The task: find one of 14 films that contain iron whose net spin moment per atom is 1.65 μB, within 0.09 μB. We calculate candidates one by one with PBEsol in VASP 6.6.1.

We already know the density of states near the Fermi level of every candidate from earlier calculations. Here they are.

```
candidate,crystal structure,film,DOS within 0.2 eV of the Fermi level (states/eV per atom)
Fe6PdPt(111),–,"8 Å, Pd at the surface",1.174
FeNi5(110),Pmmm,6.0 Å,1.423
CrFeTeSe(11-20),P3m1,7.7 Å,0.816
FeSb(10-10),NiAs type,13.7 Å,1.139
MnFeNi(110),I4mm,3.4 Å,1.096
KMnFeAs2(110),Cmme,4.9 Å,0.663
Fe2Ni3(111),–,"10 Å, Fe at the surface",1.365
FeCoB2(100),Pmn2_1,9.0 Å,0.608
Fe4CoPt5(110),P4/mmm,5.7 Å,1.136
Zn2FeO3(110),–,"9 Å, Fe at the surface",0.392
In2Fe3Rh5(110),–,"10 Å, In at the surface",0.727
Fe2BiAs3(100),–,"10 Å, Bi at the surface",0.656
MnFe2Co(110),P4mm,3.9 Å,1.208
FePd(11-20),R-3m,5.4 Å,0.882
```

The choice follows a trend from earlier results for films that contain iron: a higher density of states near the Fermi level mostly comes with a larger net spin moment per atom.

First we calculate KMnFeAs2(110). We get 0.91 μB. Too low. FePd(11-20) has a higher density of states near the Fermi level, 0.882 states/eV per atom. Its result is 1.64 μB. The answer is FePd(11-20). It gives 1.64 μB, after two runs in total.